Screening of crystals of four elements by formation energy

The task is to identify which of 12 crystals of four elements reaches a formation energy of -0.54 eV/atom within 0.09 eV/atom. Calculations with PBE in CP2K treat one candidate at a time.

Earlier calculations provide the mean nearest-neighbour distance for all candidates. These values are collected below.

```json
[
  {"candidate": "Zn2Cd2SeS3 (P3m1)", "mean nearest-neighbour distance (Å)": 2.4452},
  {"candidate": "SrTaNb2O6 (Amm2)", "mean nearest-neighbour distance (Å)": 2.0652},
  {"candidate": "Sr2PtSeO6 (C2/m)", "mean nearest-neighbour distance (Å)": 2.0074},
  {"candidate": "TiSi2SnO8 (Pm)", "mean nearest-neighbour distance (Å)": 1.8583},
  {"candidate": "Cs2AlCuBr6 (P4/mmm)", "mean nearest-neighbour distance (Å)": 2.8168},
  {"candidate": "MgSnPb4Te6 (P-3m1)", "mean nearest-neighbour distance (Å)": 3.2107},
  {"candidate": "GaAuTeS (R3m)", "mean nearest-neighbour distance (Å)": 2.4381},
  {"candidate": "Sr2ZrTiO6 (P4/mbm)", "mean nearest-neighbour distance (Å)": 2.1430},
  {"candidate": "YScGaN3 (Imm2)", "mean nearest-neighbour distance (Å)": 2.2168},
  {"candidate": "Lu2CoIrC2 (Pmmm)", "mean nearest-neighbour distance (Å)": 2.0548},
  {"candidate": "CaHfMoO6 (F-43m)", "mean nearest-neighbour distance (Å)": 2.0341},
  {"candidate": "Cs2AgAsCl6 (Fm-3m)", "mean nearest-neighbour distance (Å)": 2.8043}
]
```

The choice of candidates is guided by earlier results for crystals of four elements, in which a larger mean nearest-neighbour distance mostly coincides with a higher formation energy. Starting with Sr2ZrTiO6, the formation energy is found to be -3.21 eV/atom. This result is too low, so the next candidate has a larger mean nearest-neighbour distance: MgSnPb4Te6, with 3.2107 Å. It gives -0.49 eV/atom. This crystal matches the target -0.54 eV/atom, so the search stops here after two runs.